This memo tracks a search on MgO (rock salt). The thickness of a film with (001) faces is varied until the band gap is 4.944 eV within 0.010 eV. All runs use HSE06 in VASP. The crystal structures were relaxed beforehand with PBE. Results can be obtained only for 4.3, 6.4, 8.5 and 10.6 Å.

Run 1 at 6.4 Å gives 4.803 eV. Below target. We try 4.3 Å to learn which way to move. It gives 4.684 eV.

The result moved away from the target. Next run is on the opposite side: 8.5 Å. It gives 4.896 eV. Moving the right way, but not yet there. Next run: 10.6 Å. It gives 4.939 eV. This is within the tolerance. The search ends after four runs.